Which of 12 films that contain germanium has an ionisation energy of 4.46 eV, within 0.09 eV? The ionisation energy is calculated for one candidate at a time, with PBE in GPAW. The following table shows the band gap for each candidate, taken from earlier calculations.

```
candidate	crystal structure	film	band gap (eV)
GeSn(11-20)	R-3m	4.4 Å, H-capped	1.4
SiGeN2O(010)	Cc	11.4 Å	2.4
GePb(110)	zinc blende	4.6 Å	0.3
SiGe(100)	Pmma	15.8 Å, H-capped	0.8
Si4GeSn(100)	Imm2	4.0 Å, H-capped	1.5
Ge6As2N4O3(110)	–	9 Å, As at the surface	0.4
SiGe3Sn2(010)	Cm	8.5 Å, H-capped	1.0
Al4GeO8(001)	C2/m	15.2 Å	1.9
Si2Ge2SnC(010)	Cm	3.7 Å	0.7
Mg6SiGeSn(100)	Imm2	9.2 Å	0.4
GeTe(11-20)	–	13 Å, Ge at the surface	0.7
SiGe3(11-20)	P3m1	4.0 Å, H-capped	2.6
```

The search was guided by earlier results for films that contain germanium. In these, the ionisation energy is mostly higher where the band gap is larger.

First, SiGe3Sn2(010) is tried. It gives an ionisation energy of 4.63 eV.

This exceeds the target. SiGe(100) is chosen next, since its band gap of 0.8 eV is smaller. The result is 4.48 eV.

This is the crystal that was looked for. No further crystals were checked.